This protocol describes a search for the biaxial strain in the (010) plane at which the in-plane stress of Si3Ge3N8 (Pm) equals 3.807 GPa within 0.900 GPa. All runs use PET-OMat-S in UPET. In this protocol, the allowed settings are fixed to -2, -1, +1 and +2 %. Intermediate settings cannot be run.

We start at −1 % and obtain −4.686 GPa. Known from physics: more stretching needs more tensile stress. With the current value too low, the search moves to +1 % and obtains 4.384 GPa. That is close enough to the target, and no further run is needed.